Calculations with PBE in GPAW 26.7.0 are used to find the biaxial strain in the (001) plane at which the strain normal to the plane of KNaPt4Se3S3 (Cm) is 1.768 %, within 0.200 %. Calculations can be carried out only at -1.6, -0.8, +0.8 and +1.6 %.

At +0.8 %, the first calculation yields -0.834 %.

The current value is too low. It is known that a crystal that is stretched in a plane usually gets thinner across it. The search therefore moves to -1.6 %, which yields 1.709 %.

The result is within the tolerance, so the search is complete after two runs.